For Ti3TaAl8 (Cm), we search for the share of Ti replaced by Nb that yields a lattice parameter a of 7.874 Å within 0.003 Å, running PBEsol calculations in CP2K. Runs are available at 0, 33.3, 66.7 and 100 % and at no other settings.

The first run, at 33.3 %, gives 7.846 Å. The first value is too low, but the way up is not yet clear. A run at 0 % gives 7.823 Å. From the last two runs, a linear estimate gives about 74 %. The nearest setting we can use is 66.7 %, which yields 7.852 Å. The last step helps but does not reach the target. Moving on to 100 % yields 7.875 Å. This meets the target of 7.874 Å within the tolerance, so no further runs are needed. Interpolating between the runs, we expect exactly 7.874 Å at about 98.6 %.